This memo sets out a search among 13 crystals of space group Pm that contain phosphorus for a shear modulus of 34.6 GPa within 0.8 GPa, calculating one candidate at a time with MACE-MPA-0+D3(BJ) in MACE 0.3.16. The formation energy of each candidate is known from earlier calculations and is listed below.

```
candidate,formation energy (eV/atom)
AlGaIn3P5,-0.282
ZrTiP2Cl2,-1.069
Al7Ga2InP10,-0.498
In7BAs2P6,-0.077
Al2Ga6P7N,-0.417
Ga5InAs3P3,-0.326
Al4GaIn5P10,-0.329
AlGa2InSbP3,-0.255
Al2Ga2InP5,-0.411
Al4Ga2As3P3,-0.448
GaIn5As5P,-0.197
Ga4Sb2AsP,-0.218
Al2Ga5InSb2P6,-0.281
```

Earlier results for crystals of space group Pm that contain phosphorus show that those with a higher formation energy mostly have a lower shear modulus. This guides the choice of candidates.

We began with AlGa2InSbP3, which gives 29.1 GPa. The value falls short of the target. We therefore moved to Al2Ga2InP5, whose formation energy is lower at -0.411 eV/atom, and obtained 39.8 GPa. From the last two results, a linear estimate puts the target at a formation energy of roughly -0.335 eV/atom. Among those left, Al4GaIn5P10 is nearest with -0.329 eV/atom. It yielded 35.9 GPa. The straight line through the two latest results meets the target at a formation energy of about -0.302 eV/atom. Among the remaining crystals AlGaIn3P5, with -0.282 eV/atom, is closest, and its result is 35.0 GPa. That identifies the crystal sought. The search is complete after four runs.